Goal: among 11 films with (11-20) faces, find one with an ionisation energy of 3.38 eV within 0.10 eV. The ionisation energy is computed with PBE in VASP for one candidate after another. From earlier calculations I already have the band gap of every candidate. They are listed here.

```
candidate          crystal structure                   film  band gap (eV)
AlInSbAs(11-20)                  R3m                  6.5 Å           0.23
SnPb4Se3S2(11-20)               R-3m                  6.5 Å           0.16
ZnGeO3(11-20)                    R3c                  7.6 Å           1.51
GaSb(11-20)                 wurtzite                  6.6 Å           0.56
AlInO3(11-20)                    R3c                  7.8 Å           1.69
AlB2P3(11-20)                   P3m1                  6.8 Å           0.70
AlInSbN(11-20)                  P3m1                  3.9 Å           1.41
GaP(11-20)                      R-3m                  5.8 Å           0.17
LiTaO3(11-20)                    R-3                  7.9 Å           4.08
CaBe2CS(11-20)                  P3m1                  3.4 Å           1.11
In2B2P3N(11-20)                    –  7 Å, N at the surface           0.80
```

My choice follows a trend from earlier results for films with (11-20) faces: a larger band gap mostly means a higher ionisation energy. First run: CaBe2CS(11-20), giving 2.85 eV. That is too low, so the next candidate should have a larger band gap. I chose ZnGeO3(11-20), whose band gap is 1.51 eV. It gives 7.17 eV. A linear estimate from the last two results points to a band gap near 1.16 eV. The closest remaining crystal is AlInSbN(11-20), at 1.41 eV, which gives 5.08 eV. Search status: ended without a candidate. The guiding rule, applied to the results so far, places the wanted band gap between 1.11 eV and 1.41 eV. None of the candidates I have not yet tried lies in that window. For reference, the closest value I obtained was 2.85 eV, for CaBe2CS(11-20).